Calculations with PBE in SIESTA determine the strain along [1-100] under uniaxial stress at which the mean nearest-neighbour distance of Al2Ga5As5P2 (R3m) comes to 2.458 Å, within 0.001 Å. Runs are available only at -1.5, 0, +1.5 and +3 %.

The first run, at +1.5 %, gives 2.462 Å. It is known that stretching a crystal usually moves its atoms apart. The value so far being too high, 0 % was chosen next and gave 2.458 Å. The target is reached at 0 %, with 2.458 Å. In total, two runs were needed.